We searched 11 crystals of two elements for one with a shear modulus of 35.66 GPa, within 7.00 GPa, calculating the shear modulus of each candidate in turn with AM05 in VASP 6.6.1. The table below gives the mean nearest-neighbour distance for each candidate, taken from calculations made earlier.

| candidate | structure | mean nearest-neighbour distance (Å) |
|---|---|---|
| HfRu | CsCl type | 2.770 |
| Se3S | Im-3m | 2.732 |
| TiC | rock salt | 2.146 |
| AlIr | CsCl type | 2.586 |
| CdS | zinc blende | 2.535 |
| ZrC | rock salt | 2.333 |
| NiPt3 | Cu3Au type | 2.697 |
| AlSb | wurtzite | 2.673 |
| RuGe | CsCl type | 2.596 |
| PbS | rock salt | 2.961 |
| HfC | rock salt | 2.299 |

Among crystals of two elements, earlier results indicated that the shear modulus was mostly lower where the mean nearest-neighbour distance was larger. The search was guided by this.

The first candidate was AlIr, whose shear modulus came out at 103.92 GPa. Since the value was too high, the next candidate had a larger mean nearest-neighbour distance. This was HfRu, with a mean nearest-neighbour distance of 2.770 Å, and it gave 107.33 GPa. HfRu did not follow the rule of thumb, and its result ended further from the target. The mean nearest-neighbour distance therefore did not fully decide the outcome, and we carried on. Because the last result was too high, PbS, with a larger mean nearest-neighbour distance of 2.961 Å, was calculated next and gave 33.33 GPa. With this result close enough to 35.66 GPa, the search among the crystals was complete.